This section looks for the biaxial strain in the (110) plane at which the mean nearest-neighbour distance of BaSrTi2O6 (P4/mmm) is 2.105 Å, within 0.002 Å. All runs use PBE in VASP. Calculations can be carried out only at the following settings: -3, -2, -1 and 0 %.

At 0 %, the first run gives 2.146 Å. Physically, stretching a crystal usually moves its atoms apart. The value so far being too high, the next run uses −2 % and produces 2.119 Å. Drawing a straight line through the last two results points to about −3.0 %. At −3 %, the nearest setting available, the result is 2.106 Å. Here the result falls within the tolerance, which concludes the search.